Goal: find which of 12 films that contain nickel has a net spin moment per atom of 0.615 μB, within 0.050 μB. The net spin moment per atom is calculated for one candidate at a time with vdW-DF-cx in SIESTA. Relaxation was done separately, with PBEsol, ahead of these calculations.

Each candidate and its density of states near the Fermi level, computed earlier:

| candidate | crystal structure | film | DOS within 0.2 eV of the Fermi level (states/eV per atom) |
|---|---|---|---|
| Fe3Ni5Ru2(110) | – | 9 Å, Ru at the surface | 1.486 |
| NiPd3(001) | C2/c | 6.6 Å | 1.819 |
| Fe5CoNi2(010) | Cmm2 | 7.7 Å | 1.047 |
| CoNiRu(010) | Pmm2 | 5.3 Å | 1.628 |
| Ni5Pd(001) | P2/m | 6.1 Å | 1.914 |
| NiPt(11-20) | WC type | 8.0 Å | 1.646 |
| Ni2Pt(001) | P2/m | 6.3 Å | 1.732 |
| Fe3Ni5Cu2(110) | – | 9 Å, Cu at the surface | 0.758 |
| NiCu(001) | C2/m | 8.5 Å | 1.244 |
| FeNi(110) | – | 9 Å, Fe at the surface | 0.841 |
| Fe3Co2Ni5(110) | – | 9 Å, Co at the surface | 1.028 |
| FeNiB(010) | Ima2 | 10.0 Å | 0.788 |

Guide for the choice: in earlier results for films that contain nickel, density of states near the Fermi level and net spin moment per atom mostly move in opposite directions, a higher density of states near the Fermi level with a smaller net spin moment per atom.

The search begins with Fe3Ni5Cu2(110), whose net spin moment per atom is 1.086 μB. That is too high, so the next candidate should have a higher density of states near the Fermi level: Fe5CoNi2(010), with 1.047 states/eV per atom, which gives 1.995 μB. Contrary to the rule of thumb, Fe5CoNi2(010) moved away from the target, so the density of states near the Fermi level is not all that matters. The search continues. Since the value is too high, Ni5Pd(001) is tried next for its higher density of states near the Fermi level of 1.914 states/eV per atom. It gives 0.650 μB. Close enough to 0.615 μB, so this crystal is the one looked for.